### Identifying a crystal with a set density among crystals of space group Cmmm

We seek, among 13 crystals of space group Cmmm, a crystal whose density equals 3.24 g/cm³ to within 0.20 g/cm³. Each candidate is computed in turn with PBE in VASP. For every candidate, mean atomic mass is known in advance:

| candidate | mean atomic mass (u) |
|---|---|
| Al3B2Sb | 37.39 |
| TbW2Si3 | 101.81 |
| Zr2Br3Cl | 76.27 |
| AlO2 | 19.66 |
| In3As | 104.85 |
| KLaC | 63.34 |
| NaH4 | 5.40 |
| NaBe6C3 | 11.31 |
| In2PtSe2 | 116.53 |
| MgCd4S3 | 71.27 |
| Sn3C5 | 52.02 |
| Si3C | 24.07 |
| Ti2H | 32.25 |

Guided by earlier results for crystals of space group Cmmm, in which a higher mean atomic mass mostly accompanies a higher density, the search picks candidates accordingly.

The first candidate, Al3B2Sb, gives a density of 3.47 g/cm³. Since the value is too high, Ti2H is tried next, having a lower mean atomic mass of 32.25 u. It yields 4.03 g/cm³. This departure for Ti2H shows that mean atomic mass does not fully determine the outcome. We continue with the remaining candidates. A lower mean atomic mass is needed, and AlO2 (19.66 u) is calculated next, returning 2.32 g/cm³. Linear estimation from the latest pair suggests a mean atomic mass near 26.43 u, so Si3C (24.07 u) is next, yielding 3.26 g/cm³. Since this agrees with the target of 3.24 g/cm³, the search ends with this crystal.